A volume per atom of 11.29 Å³, within 0.01 Å³, was sought for Co2NiCu2 (P3m1) by varying the strain along [0001] under uniaxial stress. All runs were performed with PET-OMat-S in UPET. Results can be obtained at -1.5, -0.75, 0, +0.75 and +1.5 %, and at no other settings.

Initially, a value of 11.20 Å³ was obtained at 0 %.

Because stretching a crystal usually gives it more volume, a value that is too low indicates on which side the next setting should lie. Accordingly, +1.5 % was tried, with a result of 11.29 Å³. The value agrees with the target of 11.29 Å³ within the tolerance, and the search was therefore stopped after two runs.